At which strain along [1-100] under uniaxial stress does the effective electron mass of Y2Ge2Te5 (P-3m1) come to 0.586 mₑ, within 0.030 mₑ? This question is answered here with LDA calculations in CP2K 2026.2. Only the settings -1.5, -1, -0.5 and 0 % were available for the runs.

The first run, at 0 %, gives 1.118 mₑ. Run one used an end setting and came out too high. That leaves settings on one side only. Next is -0.5 %, which gives 0.866 mₑ. The last two runs give a straight line that meets the target at roughly -1.06 %, and the run at the closest available setting, -1 %, gives 0.681 mₑ. Because the last step was in the right direction but too small, -1.5 % was tried next, further along, and it gives 0.596 mₑ. As this falls within the allowed deviation from 0.586 mₑ, the search stopped here, having taken four runs in total.